We look for the biaxial strain in the (001) plane at which LaScAl2O6 (Imm2) has a band gap of 3.63 eV, within 0.01 eV, using vdW-DF calculations in SIESTA. All structures were taken after a relaxation with r2SCAN. Calculations are available only at the following settings: -1.6, -0.8, 0, +0.8 and +1.6 %.

The first run, at 0 %, gives 3.69 eV. The result exceeds the target. A second run at −0.8 %, needed to find the direction, yields 3.66 eV. Drawing a straight line through the last two results puts the target near −1.60 %. At the nearest setting, −1.6 %, the result is 3.62 eV. The result is close enough to the target of 3.63 eV, and the search stops here.

The runs described above are gathered here, with the earliest first.

```
strain (%)  band gap (eV)
0                    3.69
−0.8                 3.66
−1.6                 3.62
```